Among 9 crystals that contain lead, I looked for one with a transverse speed of sound of 1.80 km/s (within 0.03 km/s), calculating candidates one by one with WC in SIESTA 5.4.2. The candidates and their known mean atomic masses are as follows.

| candidate | structure | mean atomic mass (u) |
|---|---|---|
| Ti2SnPbO6 | I4mm | 51.8 |
| Pb3Te2S | P-3m1 | 151.5 |
| Pb2SO | R-3m | 115.6 |
| Ba2ZrPbO6 | P4/mmm | 66.9 |
| LaSn2Pb | P4/mmm | 145.9 |
| Hg3PbTe4 | P-43m | 164.9 |
| PbTe | rock salt | 167.4 |
| BaPbF6 | R-3m | 57.3 |
| Ti2CdPb | Pmmm | 103.8 |

Among crystals that contain lead, a higher mean atomic mass has generally gone together with a lower transverse speed of sound in earlier results. The selection here is guided accordingly.

The calculation for Ti2CdPb, the first candidate, gives 2.32 km/s. The value is too high. Moving to a higher mean atomic mass, the next candidate was LaSn2Pb, with 145.9 u, and it gave 1.79 km/s. With this result, the crystal sought has been found, after two runs.